We want to find the biaxial strain in the (111) plane at which CsHgF3 (cubic perovskite) has a volume per atom of 18.882 Å³, to within 0.020 Å³. The calculations use PBEsol in VASP. In this set of calculations, runs are possible at -3.6, -2.4, -1.2 and 0 % and nowhere in between.

A first run at -3.6 % comes out at 18.743 Å³. The current value is too low. From physics, stretching a crystal usually gives it more volume, so the search moves on to -2.4 %. The result is 18.896 Å³. That meets the target, so we stop after two runs. If we interpolate between the runs, the value hits 18.882 Å³ exactly at roughly -2.51 %.